The task is to tune the biaxial strain in the (100) plane for CuBSe2 (I-42d) until its band gap is 1.26 eV, give or take 0.02 eV. Each run is a PBEsol calculation in the unnamed code. The setting is limited to a fixed set. It can take -4.5, -3, -1.5 and 0 %, and nothing in between.

The first run is at 0 %. It gives 1.35 eV. The first run used the setting at one end of the range, and its value came out too high. Only settings on one side remain, so −1.5 % is next. It gives 1.25 eV. The result lies within the tolerance, so the search is over.